### SrSb2O6 (P-31m): strain along [0001] under uniaxial stress required for a given density

For SrSb2O6 (P-31m), the density is to be brought to 5.190 g/cm³, within 0.007 g/cm³, by choice of strain along [0001] under uniaxial stress. Each run is a calculation with PBE+D3(BJ) in CP2K. Only the following settings are available for calculation: -3, -2, -1 and 0 %.

The search begins at 0 %, where the value is 5.174 g/cm³.

With the value too low, the next setting is chosen on the side indicated by physics: stretching a crystal usually lowers its density. This gives -1 %, with the result 5.210 g/cm³.

Result: no setting is within the tolerance. The target 5.190 g/cm³ is bracketed by the neighbours -1 % and 0 %, but both miss it. Closest: 0 %, with 5.174 g/cm³. Linear estimate for the target: about -0.4 %.